A crystal with a change in volume per atom of 0.876 %, within 0.080 %, was sought among 9 calcium-doped crystals that contain sulfur. The change in volume per atom was calculated for one candidate after another with PBEsol in the unnamed code. Listed below is the distance to the site's neighbours of each candidate, taken from earlier calculations.

<table>
<tr><th>candidate</th><th>crystal structure</th><th>defect</th><th>mean distance to neighbours (Å)</th></tr>
<tr><td>PbS</td><td>rock salt</td><td>Ca-doped, cell of 54 atoms</td><td>2.8622</td></tr>
<tr><td>CdS</td><td>rock salt</td><td>Ca-doped, cell of 32 atoms</td><td>2.7732</td></tr>
<tr><td>ZnS</td><td>P6_3mc</td><td>Ca-doped, cell of 32 atoms</td><td>2.5867</td></tr>
<tr><td>Cu2ZnSnS4</td><td>I-42m</td><td>Ca-doped, cell of 32 atoms</td><td>2.6192</td></tr>
<tr><td>Sr2GeS4</td><td>P2_1/m</td><td>Ca-doped, cell of 28 atoms</td><td>2.9462</td></tr>
<tr><td>CuInS2</td><td>I-42d</td><td>Ca-doped, cell of 32 atoms</td><td>2.6423</td></tr>
<tr><td>Na2PS3</td><td>C2/m</td><td>Ca-doped, cell of 36 atoms</td><td>2.8320</td></tr>
<tr><td>ScTlS2</td><td>P6_3/mmc</td><td>Ca-doped, cell of 32 atoms</td><td>2.9309</td></tr>
<tr><td>Mg2AlAgS4</td><td>I-42m</td><td>Ca-doped, cell of 64 atoms</td><td>2.6470</td></tr>
</table>

Among calcium-doped crystals that contain sulfur, earlier results indicate that the change in volume per atom is mostly smaller where the distance to the site's neighbours is larger. This served as a guide in the search. First, Ca-doped ScTlS2 was calculated, with a result of −1.336 %. Too low a result was obtained, and the next candidate, Ca-doped Mg2AlAgS4, was picked for its smaller distance to the site's neighbours of 2.6470 Å. Its result is 0.932 %. This lies within the tolerance, and the search was stopped after two runs, with this crystal as the result.